### Ti3NbC4 (R-3m): the biaxial strain in the (0001) plane for a given density

The question is which biaxial strain in the (0001) plane brings the density of Ti3NbC4 (R-3m) to 5.49 g/cm³ within 0.02 g/cm³. It is answered by runs with MACE-MPA-0 in MACE 0.3.16. Runs are possible only at -2, -1, 0, +1 and +2 %.

The first run is at −1 % and gives 5.71 g/cm³. So far the value is too high. It is known that stretching a crystal usually lowers its density. This points to +1 % as the next setting. The result is 5.56 g/cm³.

The linear estimate from the last two runs is about +1.9 %. The next run uses the nearest available setting, +2 %, and gives 5.48 g/cm³. This meets the target of 5.49 g/cm³. The search took three runs.